I looked for the biaxial strain in the (001) plane at which Mn3Cu5Ag2 (P4/mmm) has a mean nearest-neighbour distance of 2.5695 Å, allowing 0.0004 Å either way, and used PBEsol in VASP 6.6.1 for every run. Runs can be done at -0.8, 0, +0.8 and +1.6 % and at no other setting.

I started at 0 %, which gave 2.5720 Å.

The value is too high, and one run alone does not show the direction. A second run at +0.8 % gave 2.5695 Å.

Since this lies within the tolerance, no further runs were needed. The search took two runs in total.